This part of the data set records a search for the pressure that brings the minimum direct gap of KCaZrTaO6 (F-43m) to 3.267 eV, to within 0.005 eV, using calculations with r2SCAN in VASP. Runs can be carried out at 0, 2, 4, 6 and 8 GPa and at no other settings.

The initial run is made at 0 GPa and gives 3.244 eV. The search began at one end of the settings, where the result turned out too low. Only one direction was left open after that, and the following run, at 4 GPa, gave 3.293 eV. A straight line through the last two runs reaches the target at about 1.9 GPa. The nearest available setting is 2 GPa, and the run there gives 3.269 eV. This meets the target of 3.267 eV within the tolerance, and the search stopped after three runs in total.